The aim here is to find the pressure at which Ta2Co3Mo3 (Amm2) attains a density of 11.824 g/cm³, to within 0.020 g/cm³. The answer comes from calculations with PBE, run in Quantum ESPRESSO. Calculations are available only at the following settings: 0, 3, 6 and 9 GPa.

A first calculation at 3 GPa yields 11.986 g/cm³.

It is well established that pressure raises the density. As the current result was too high, the setting 0 GPa was the sensible next choice, and it returned 11.831 g/cm³.

This meets the target within the tolerance, and two runs were needed in all.